Determination of the biaxial strain in the (111) plane that gives GaAs (Pa-3) a specified mean nearest-neighbour distance

The search concerns GaAs (Pa-3) and asks which biaxial strain in the (111) plane brings its mean nearest-neighbour distance to 2.4483 Å, within 0.0009 Å. The answer is obtained from MACE-MPA-0+D3(BJ) calculations in MACE. Calculations are available only at -3, -1.5, 0, +1.5 and +3 %.

The search begins at +3 %, where the result is 2.4620 Å. Stretching a crystal usually moves its atoms apart, as is known. As the value so far is too high, the search continues with +1.5 %, which produces 2.4555 Å. The last two results, joined by a straight line, point to about -0.2 %. The nearest available setting is used, at 0 %, and gives 2.4502 Å. The direction of the last step was correct, but its size was not sufficient. A run further on, at -1.5 %, yields 2.4459 Å. The search ends without a setting that satisfies the tolerance. Settings -1.5 % and 0 % are neighbours, and the target of 2.4483 Å lies between their results. Of these, 0 % comes closest, at 2.4502 Å. Interpolating linearly, the target would be reached near -0.7 %.